Using GFN1-xTB in tblite, we search for the strain along [001] under uniaxial stress at which the volume per atom of AlP (zinc blende) equals 21.503 Å³, give or take 0.010 Å³. Since calculations could be done at -2, -1, 0, +1 and +2 % only, the question must be answered among these values.

The first run, at +2 %, gives 21.655 Å³.

At present the result is too high. We know that stretching a crystal usually gives it more volume, and this points towards 0 %. That setting gives 21.501 Å³.

The result is therefore acceptable and no further runs are needed.

For the record, interpolating between the runs gives about +0.03 % as the setting for exactly 21.503 Å³.